### The change in volume per atom of Cr2O3 (R-3c) and the pressure that delivers it

The aim here is to find the pressure at which Cr2O3 (R-3c) has a change in volume per atom of −1.3 %, give or take 0.2 %, using calculations with PBE in GPAW 26.7.0. The calculations can only be run at a fixed set of settings, however: 2.5, 5, 7.5 and 10 GPa.

We begin at 5 GPa, which yields −2.3 %.

Too low, then. Since one result says nothing about the direction of change, a further run follows at 7.5 GPa, producing −3.3 %.

The linear estimate from the two latest runs is about 2.5 GPa. Running at 2.5 GPa, the nearest possible setting, gives −1.2 %.

This falls within the tolerance of the target, and the search ends after three runs.